**Step by step: setting the minimum direct gap of K2S3 (Cmc2_1) with the thickness of a film with (100) faces**

We look for the thickness of a film with (100) faces at which K2S3 (Cmc2_1) has a minimum direct gap of 1.33 eV. A result within 0.02 eV of this counts as a match. All runs use PBE in SIESTA. It helps to know from the start that runs are possible only at 3.7, 7.3, 11 and 14.7 Å and at no setting in between.

As a starting point we choose 11 Å, and the calculation gives 1.38 eV. This is too high. From one run alone we cannot tell which way to move, so a second run is made at 14.7 Å. It gives 1.32 eV. This is within the tolerance, so we stop. In total the search needed two runs.